We searched for the pressure that brings the density of ScAlO3 (R3c) to 4.025 g/cm³ within 0.008 g/cm³, using PBE in VASP. The calculations are limited to 0, 2.5, 5 and 7.5 GPa.

First result: 4.134 g/cm³, at 7.5 GPa. The value so far is too high. Since pressure raises the density, the next setting is 5 GPa, which gives 4.080 g/cm³. A linear estimate from the last two runs puts the target at about 2.5 GPa, so we run the closest setting, 2.5 GPa, and get 4.026 g/cm³. That matches 4.025 g/cm³ within tolerance, so the search stops here, after three runs.